To find which of 9 crystals of space group P31m has a minimum direct gap of 2.007 eV within 0.070 eV, we run PBEsol calculations in Quantum ESPRESSO 7.5, one candidate at a time. Earlier calculations give the formation energy of each candidate, as listed below.

| candidate | formation energy (eV/atom) |
|---|---|
| ScAl3In2N6 | −0.9597 |
| Al3Ga2BN6 | −1.0922 |
| Sc2Al3InN6 | −1.2504 |
| Ga5InAs6 | −0.2788 |
| Cs4Au6S5 | −0.6436 |
| ScAl2In3N6 | −0.7481 |
| Sc2Ga3InN6 | −0.8414 |
| ScGa3In2N6 | −0.5439 |
| ScAl2Ga3N6 | −1.0773 |

Earlier work on crystals of space group P31m suggests a helpful rule for them: where the formation energy is higher, the minimum direct gap is mostly smaller. This guides the choice.

First up is ScAl2In3N6, which gives 1.272 eV.

The last result is too low, which points to a crystal with a lower formation energy. For ScAl3In2N6, with −0.9597 eV/atom, we get 2.265 eV.

From a linear estimate based on the last two results, the target lies at a formation energy of about −0.9047 eV/atom. Among those left, Sc2Ga3InN6 is nearest (−0.8414 eV/atom) and gives 2.034 eV.

That makes it the crystal the search was after, and it ends after three runs.